At what biaxial strain in the (001) plane does the in-plane stress of La4ZnHgSe8 (I-4) reach −1.2 GPa, within 0.1 GPa? Calculations with PBE in Quantum ESPRESSO 7.5 answer the question. The calculations could be run only at -2, -1, +1 and +2 %.

We start at −1 %. The result is −0.6 GPa. A known effect guides the next step: more stretching needs more tensile stress. The value so far is too high. So the search moves to −2 %. That run gives −1.2 GPa. The value falls within the tolerance. With two runs, the search is complete.